This entry determines, by calculations with r2SCAN in the unnamed code, the strain along [1-100] under uniaxial stress that brings the mean nearest-neighbour distance of CdSe (wurtzite) to 2.660 Å within 0.001 Å. The available runs are limited to the settings -2.4, -1.2, 0, +1.2 and +2.4 %.

A first run at 0 % gives 2.655 Å.

The last value was too low, and stretching a crystal usually moves its atoms apart. Accordingly, +2.4 % is tried next and yields 2.660 Å.

That result lies within the tolerance, and the search is complete.